Adjusting share of Hf replaced by Zr to reach a target density in Hf4Nb2C3N3 (Pm)

Calculations with PBEsol in VASP are used to find at which share of Hf replaced by Zr the density of Hf4Nb2C3N3 (Pm) equals 10.61 g/cm³, within 0.20 g/cm³. Calculations are available only at 0, 25, 50, 75 and 100 %.

The calculation at 0 %, the first in the series, gives 11.84 g/cm³. The search began at the end of the range of settings, where the result came out too high. This leaves settings on one side only. With 50 % the calculation gives 9.60 g/cm³. Drawing a straight line through the last two results puts the target near 27 %. The run is made at 25 %, the nearest available setting, and gives 10.71 g/cm³. Since the value is now within the tolerance, no further runs are needed. The search took three runs in all.

The runs are listed here in the order in which they were made.

```
share replaced (%)  density (g/cm³)
0                             11.84
50                             9.60
25                            10.71
```